This section describes a search for the pressure that brings the band gap of ZnS (zinc blende) to 2.53 eV, with a tolerance of 0.02 eV. All runs use revPBE+D3(BJ) in PySCF. Relaxed structures from PBEsol served as input for the calculations reported here. Runs are possible at the following settings only: 0, 2.5, 5, 7.5 and 10 GPa.

The search is started at 10 GPa, where 2.74 eV is found. The first run was made at the extreme setting of the range, and the value obtained there was too high. Only settings on one side remain, so 7.5 GPa is run next. It gives 2.64 eV.

A straight line through the last two runs reaches the target at about 4.7 GPa. The nearest available setting, 5 GPa, is used next and gives 2.54 eV. This is within the tolerance around the target of 2.53 eV, and the search is ended after three runs.